**Identifying a crystal with the required electron affinity from among films that contain aluminium**

Which of 11 films that contain aluminium has an electron affinity of 4.501 eV, within 0.050 eV? Candidates are calculated one by one, using r2SCAN in GPAW. Relaxed structures from PBE served as the starting point for these calculations. The band gap of each candidate is known from earlier calculations and is listed below.

| candidate | crystal structure | film | band gap (eV) |
|---|---|---|---|
| Al2GaBiO6(0001) | – | 9 Å, Bi at the surface | 4.10 |
| GaAlP2(010) | Pmc2_1 | 13.4 Å | 1.70 |
| ScAl2GaN4(110) | P4mm | 4.3 Å | 1.41 |
| AlGa2As2P(100) | Imm2 | 8.0 Å | 1.46 |
| AlAs(110) | zinc blende | 10.1 Å | 1.13 |
| Ga3AlN4(010) | Cm | 4.8 Å | 1.78 |
| AlInAsP(11-20) | R3m | 12.4 Å | 1.36 |
| Al2GaAsP2(010) | Imm2 | 17.8 Å | 1.32 |
| AlGa4P5(100) | I-4 | 17.4 Å | 1.42 |
| AlGaSbAs(010) | Cm | 4.2 Å | 1.91 |
| AlGa2N3(010) | Imm2 | 19.1 Å | 2.52 |

Among films that contain aluminium, a larger band gap has generally gone with a smaller electron affinity in earlier results, and the search is steered accordingly. Starting with Ga3AlN4(010), the electron affinity comes out at 3.977 eV. The value falls short of the target. We therefore moved to AlInAsP(11-20), whose band gap is smaller at 1.36 eV, and obtained 3.999 eV. Next comes AlAs(110), chosen for its smaller band gap of 1.13 eV because the last result was too low, and it yields 4.490 eV. The result lies within tolerance of the target of 4.501 eV, so the search closes with this crystal.